At what pressure does the minimum optical phonon frequency of H2C7S6 (P-1) reach 57.9 cm⁻¹, to within 1.0 cm⁻¹? This is answered with a series of r2SCAN+D3(BJ) calculations in the unnamed plane-wave code. No intermediate settings are available, as runs are limited to 0, 2, 4 and 6 GPa.

At 0 GPa, the initial run yields 47.4 cm⁻¹.

With the first run at the limit of the range giving too low a value, the remaining settings all lie on one side of it. Of these, 2 GPa is taken next. The result is 58.1 cm⁻¹. The result is close enough to 57.9 cm⁻¹, and the search stops here after two runs.